For 11 crystals that contain palladium, the question is which one has a net spin moment per atom of 0.37 μB, give or take 0.06 μB. The net spin moment per atom of each candidate is calculated in turn with PBE+U in VASP. From earlier calculations, the candidates have the following values of the volume per atom.

| candidate | structure | volume per atom (Å³) |
|---|---|---|
| EuMg2Pd9 | R-3m | 18.0 |
| Eu3Cd8Pd4 | Fm-3m | 22.8 |
| Gd3Pd20As6 | Fm-3m | 17.2 |
| Gd6AuPd7 | R-3 | 21.9 |
| Eu3Pd6Sn5 | Pmmn | 22.4 |
| NaVPdF6 | P31c | 13.3 |
| LiFePdF6 | P-31c | 12.1 |
| Eu2Pd3IrSi4 | C222 | 18.2 |
| GdPd2Os2B4 | P4_2 | 13.1 |
| Ni3PdF8 | R-3 | 11.1 |
| CoPd2F6 | P4_2/mnm | 13.7 |

The choice of candidates follows a pattern seen in earlier results for crystals that contain palladium: a larger volume per atom mostly comes with a larger net spin moment per atom. A first calculation for GdPd2Os2B4 yields a net spin moment per atom of 0.79 μB. With the result too high, Ni3PdF8 follows, having a smaller volume per atom of 11.1 Å³. It gives 0.33 μB. With this result, the search has found its crystal.